The task is to find the strain along [100] under uniaxial stress that brings the density of MoSi2 (I4/mmm) to 6.41 g/cm³ within 0.01 g/cm³. I use LDA in SIESTA for each run. I can only carry out calculations at 0, +0.75, +1.5 and +2.25 % and at no other setting.

A first run at +1.5 % yields 6.35 g/cm³. With the value too low, I use the fact that stretching a crystal usually lowers its density and pick +0.75 % next. This gives 6.38 g/cm³. A linear estimate from the last two runs puts the target at about 0.00 %. I use the nearest setting, 0 %, and obtain 6.41 g/cm³. I am now within the tolerance of the target and stop after three runs.